Problem: which of the 10 crystals of four elements has a volume per atom of 12.38 Å³, to within 0.80 Å³? The volume per atom is calculated with PBE+D3(BJ) in CP2K 2026.2, one candidate at a time.

Each candidate's mean atomic mass is already available and is listed here.

```
candidate    structure  mean atomic mass (u)
Bi2Sb2Te5S          Pm                 133.2
Ga2SbAsN2        I-4m2                  60.7
MgHg5Te3Se3       P3m1                 137.2
GaInCu2O4        P-3m1                  47.0
Al2GaAsN2         P3m1                  37.8
ZnCdTeSe           R3m                  96.1
LiPH2O2           C2/m                  12.0
AlGaIn2Sb4       I-42m                 101.7
Zn3Cd3HgSe7        R3m                  91.9
Al2Ga2SbP3        P3m1                  51.0
```

Earlier results for crystals of four elements show that those with a higher mean atomic mass mostly have a larger volume per atom. This guides the choice. The first candidate is Al2Ga2SbP3. Its volume per atom comes out at 22.33 Å³. Above target, so the next candidate has a lower mean atomic mass. This is LiPH2O2, at 12.0 u, giving 12.10 Å³. This is the crystal we were looking for, so the search ends here.